**Search over volume per atom for a target pressure of Pt (fcc)**

The pressure of Pt (fcc) was to be brought to 3 GPa, within 1 GPa, by choice of the volume per atom. The runs used PBE0 in VASP. Runs were possible only at the following settings: 14.175, 14.477, 14.778 and 15.08 Å³.

The first run, at 14.778 Å³, gave 6 GPa.

Because a smaller volume means a higher pressure and the value so far was too high, the setting 15.08 Å³ was tried next. It gave 3 GPa. That met the target of 3 GPa within the tolerance, so the search stopped.